**Locating a prescribed defect formation energy among silicon vacancies in crystals that contain germanium**

A search was undertaken among 9 silicon vacancies in crystals that contain germanium for a defect formation energy of 1.675 eV, within 0.300 eV. Candidates are treated individually, with SevenNet-0 in SevenNet.

The outward shift of the neighbours of each candidate is known from earlier calculations and is listed below.

```
candidate,crystal structure,defect,mean outward shift of neighbours (Å)
Si5Ge2SnC4,P3m1,"Si vacancy (site 3 of 5), cell of 35 atoms",0.176
Si9Ge5,C2,"Si vacancy (site 2 of 5), cell of 27 atoms",-0.205
Si6GeC5,Cm,"Si vacancy (site 4 of 6), cell of 23 atoms",0.139
Si3GeSnC3,P3m1,"Si vacancy (site 1 of 3), cell of 31 atoms",0.223
Si3Ge5Sn2,Imm2,"Si vacancy (site 1 of 2), cell of 29 atoms",-0.323
Si2GeSnO8,Pm,"Si vacancy (site 2 of 2), cell of 47 atoms",0.189
Si4GeSn2C5,Cm,"Si vacancy (site 4 of 4), cell of 23 atoms",0.526
SiGe,Imm2,"Si vacancy (site 5 of 5), cell of 31 atoms",-0.236
Si3Ge3N8,R-3m,"Si vacancy (4-fold site), cell of 27 atoms",0.224
```

The choice among the candidates draws on earlier results for silicon vacancies in crystals that contain germanium, in which those with a larger outward shift of the neighbours mostly also have a higher defect formation energy.

The search started from the Si vacancy in Si3Ge5Sn2, for which the calculated defect formation energy is 1.058 eV. Because the result is too low, a candidate with a larger outward shift of the neighbours followed, namely the Si vacancy in SiGe with -0.236 Å. The calculated value is 1.714 eV. This crystal is therefore the one sought, and the search is concluded after two runs.